The task is to find, among 8 crystals that contain antimony, one with a mean nearest-neighbour distance of 2.5625 Å, give or take 0.0100 Å. Candidates are calculated one by one with PET-MAD-S 1.6+D3(BJ) in UPET 0.3.1.

Each candidate comes with a known mean atomic mass, listed here:

```
candidate           mean atomic mass (u)
InSb (zinc blende)                   118
Bi2Sb2Se3S3 (R3m)                     99
In10SbAsP8 (Pm)                       80
Al6Sb3AsP2 (Cm)                       55
AlGa4Sb5 (R3m)                        91
Sb2S3 (Pnma)                          68
ScSbTeSe2 (P2/m)                      90
LiWSbO6 (Imma)                        45
```

The choice is guided by what earlier results show for crystals that contain antimony: those with a higher mean atomic mass mostly also have a larger mean nearest-neighbour distance. We start with InSb, which gives 2.8172 Å. Too high, so we turn to a lower mean atomic mass, choosing AlGa4Sb5 (91 u), which gives 2.6440 Å. A linear estimate from the two latest results places the target at about 78 u in mean atomic mass. In10SbAsP8, at 80 u, is the closest remaining candidate, giving 2.5562 Å. This is the crystal being sought, so the search ends here.